To determine which of 10 crystals that contain lithium has a formation energy of -0.6732 eV/atom (tolerance 0.1000 eV/atom), successive PBEsol calculations were performed in VASP, one candidate at a time. The table below gives the volume per atom of every candidate as known from previous calculations.

| candidate | structure | volume per atom (Å³) |
|---|---|---|
| Li4Zn4As3P | P-43m | 16.51 |
| Li2PrAl2 | P4/nmm | 20.47 |
| Ba6NaLiN2 | P-6m2 | 40.40 |
| Li2CoCuO4 | I-4m2 | 8.16 |
| LiTlIr2 | P6_3/mmc | 16.40 |
| LiPd2Ge | Heusler | 13.43 |
| LiScSe2 | I4_1/amd | 19.79 |
| Li2YSbTe2Se2 | P2/m | 25.21 |
| Li3TaO4 | I4/mmm | 8.87 |
| Li4TaAlO6 | Amm2 | 10.54 |

In previous work on crystals that contain lithium, crystals with a larger volume per atom were found for the most part to have a higher formation energy. This observation informed the order in which candidates were examined. Li2CoCuO4 was calculated first, with a formation energy of -1.3027 eV/atom. To raise the value, a candidate with a larger volume per atom was selected. LiPd2Ge, with 13.43 Å³, gave -0.6199 eV/atom. As the value lies within the tolerance, this is the crystal sought, found after two runs.